Candidates from a set of 12 films with (11-20) faces are calculated one at a time with LDA in CP2K 2026.2, until one shows an electron affinity of 4.789 eV within 0.100 eV.

Earlier calculations report the band gap of all candidates, and the table below summarises these values.

| candidate | crystal structure | film | band gap (eV) |
|---|---|---|---|
| Al2PN(11-20) | P3m1 | 7.0 Å | 1.569 |
| ZnHgSe2(11-20) | R3m | 8.3 Å | 1.089 |
| Sc2Al5Ga3N10(11-20) | – | 8 Å, Sc at the surface | 2.322 |
| Ge3Sn2Te5(11-20) | – | 10 Å, Sn at the surface | 0.266 |
| SiGe(11-20) | wurtzite | 3.9 Å, H-capped | 3.139 |
| AlGaPN(11-20) | R3m | 5.3 Å | 0.623 |
| GaInP2(11-20) | R3m | 7.9 Å | 0.923 |
| GaTlAsP(11-20) | R3m | 6.2 Å | 0.381 |
| Zn7Al7Sb2P5S7(11-20) | – | 13 Å, Sb at the surface | 1.527 |
| AlBBiAs(11-20) | R3m | 3.9 Å | 1.176 |
| GeSnTeSe(11-20) | R3m | 6.3 Å | 0.399 |
| Zn5Cd3Sn2O10(11-20) | – | 8 Å, Sn at the surface | 1.342 |

Among films with (11-20) faces, a larger band gap mostly goes with a smaller electron affinity in earlier results. We use this trend to choose the next candidate.

A first calculation for Al2PN(11-20) gives 3.828 eV.

To bring the value up, we select AlGaPN(11-20), whose band gap of 0.623 eV is smaller, and obtain 4.780 eV.

This crystal is the one sought, and the search ends.